In this example we had 12 crystals that contain palladium and wanted to find one with a maximum zone-centre phonon frequency without LO shift of 241 cm⁻¹, within 4 cm⁻¹. We calculated the maximum zone-centre phonon frequency without LO shift with PBEsol in VASP 6.6.1, one candidate at a time. Before starting, we collected the volume per atom of every candidate from earlier calculations, as shown in the following table.

```
candidate,structure,volume per atom (Å³)
TiPd2,I4/mmm,14.896
NiPdSi2,P2_1/m,13.261
PdSb,NiAs type,20.158
LuPd3,Cu3Au type,16.072
HfInPd2,Heusler,17.152
Fe3Pd,Fm-3m,12.387
InPd,CsCl type,17.143
BaPd,Cmcm,28.868
PdIr2,I4/mmm,14.252
AuPdSnSb,P3m1,21.295
Co3Pd,Cu3Au type,11.572
TiAgPd2,Heusler,15.254
```

Among crystals that contain palladium, a larger volume per atom had mostly gone together with a lower maximum zone-centre phonon frequency without LO shift in earlier results. This pattern helped us decide which candidate to try.

We began with HfInPd2 and obtained a maximum zone-centre phonon frequency without LO shift of 157 cm⁻¹. The last value was too low, so we looked for a smaller volume per atom. With 11.572 Å³, Co3Pd fit, and it gave 243 cm⁻¹. Its result fell within the tolerance of the target, and we ended the search after two runs.